A target density of 3.65 g/cm³, with a tolerance of 0.01 g/cm³, is set for ScVO4 (I4_1/amd). The required biaxial strain in the (110) plane is located by calculations with r2SCAN in VASP 6.6.1. No settings other than -3, -1.5, 0, +1.5 and +3 % can be used for runs.

The search is started at −1.5 %, where 3.79 g/cm³ is obtained. The value obtained so far is too high. Since stretching a crystal usually lowers its density, +1.5 % was run next, and 3.70 g/cm³ was obtained. By linear estimate, the target should be reached at about +3.2 %. The next run is therefore made at +3 %, which gives 3.66 g/cm³. The result is close enough to 3.65 g/cm³, so the search is ended. In total, three runs were made.